### Selecting from crystals that contain yttrium by band gap

The task is to find, among 11 crystals that contain yttrium, the one with a band gap of 2.42 eV within 0.10 eV. Calculations with PBEsol in VASP 6.6.1 treat the candidates one by one.

For each candidate, the formation energy is already known from earlier calculations:

| candidate | structure | formation energy (eV/atom) |
|---|---|---|
| Y2Al2InN5 | R3m | −1.071 |
| LaYAl2O6 | Pmma | −3.434 |
| YNbO4 | I4_1/a | −3.295 |
| YScSi3N4O3 | Cmm2 | −2.144 |
| YSc2Al3N6 | P2/m | −1.441 |
| YScGaInN4 | R3m | −0.941 |
| LuYO3 | P6_3/mmc | −3.590 |
| Y2Al3B3N8 | Pm | −1.025 |
| Y3Ge2F | P-4m2 | −1.288 |
| Y2ScAlN4 | P-42m | −1.457 |
| LuY2ScO6 | I-42m | −2.999 |

For crystals that contain yttrium, earlier results link a higher formation energy to a smaller band gap in most cases. The choice of the next candidate follows this trend.

The search starts with Y3Ge2F, whose band gap comes out at 0.00 eV. Since the value lies below the target, the search picks YNbO4, whose formation energy of −3.295 eV/atom is lower. It gives 3.83 eV. That is too high, so the next candidate has a higher formation energy: YScSi3N4O3, with a formation energy of −2.144 eV/atom. It gives 2.45 eV. The crystal therefore fits the target, which ends the search.